The question is which pressure gives Ni3Sn2S2 (R-3m) a density of 7.60 g/cm³, within 0.06 g/cm³. Runs at several settings with MACE-MPA-0 in MACE answer it. For reference, the available settings are 0, 5, 10, 15 and 20 GPa, and no others.

The search starts at 0 GPa, with a result of 6.90 g/cm³. So far the result is too low, and pressure raises the density. The search therefore continues with 5 GPa, and the value becomes 7.27 g/cm³. From the last two runs, a linear estimate gives roughly 9.5 GPa. The next run is at 10 GPa, the nearest available setting, with a result of 7.58 g/cm³. The result meets the target within the tolerance, which ends the search after three runs.